Strain along [0001] under uniaxial stress as a route to a target volume per atom in LaCu2 (P6/mmm)

This search looks for the strain along [0001] under uniaxial stress at which the volume per atom of LaCu2 (P6/mmm) equals 19.951 Å³, to within 0.010 Å³. All runs are done with PBEsol in VASP. Only 0, +0.8, +1.6 and +2.4 % are possible as settings for the runs.

The first run, at 0 %, gives 19.775 Å³. The current result is too low, and stretching a crystal usually gives it more volume. The search therefore continues with +0.8 %, which gives 19.850 Å³. By a linear estimate from the last two runs, the target lies at about +1.88 %. The next run uses the nearest setting, +1.6 %, and gives 19.926 Å³. The change was in the right direction but too small. Continuing to +2.4 % gives 19.995 Å³. The search ends without a match. Between +1.6 % and +2.4 %, two adjacent settings, the result passes 19.951 Å³, yet neither lands within the tolerance. +1.6 % comes closest, giving 19.926 Å³. Interpolating linearly between them gives a setting of about +1.89 %.